# Bi5Sb3 (R3m): setting the mean nearest-neighbour distance by pressure

Target: a mean nearest-neighbour distance of 2.995 Å for Bi5Sb3 (R3m), within 0.002 Å. The setting varied is pressure, and each run uses r2SCAN in the unnamed code. Only the following settings can be calculated: 0, 1.5, 3 and 4.5 GPa.

At 0 GPa, the first result is 3.006 Å. With the result too high and given that pressure usually brings the atoms closer together, the search moves to 1.5 GPa: 2.995 Å. This is within the tolerance, so the search ends.